Share of Al replaced by In as a control on the band gap of Al2O3 (R-3c)

The aim here is to find the share of Al replaced by In at which Al2O3 (R-3c) attains a band gap of 3.53 eV, to within 0.20 eV. The band gap is computed with LDA in CP2K. The structures used here had previously been relaxed with PBEsol. No settings other than 0, 25, 50, 75 and 100 % were considered in the runs.

At 100 %, the initial run returns 1.04 eV. A value that is too low at the very end of the range leaves only one direction open. The search accordingly moves to 75 %, where the result is 1.67 eV. Fitting a straight line to the last two results gives an estimate of about 1 %. The nearest available choice is 0 %, where the calculation returns 5.87 eV. From a linear estimate based on the last two runs, the target should lie near 42 %. A run at the nearest available setting, 50 %, gives 2.38 eV. A linear estimate from the last two results places the target near 34 %. We therefore run at 25 %, the closest available setting, and obtain 3.56 eV. That result is close enough to the target, so no further runs are needed. In total the search took five runs.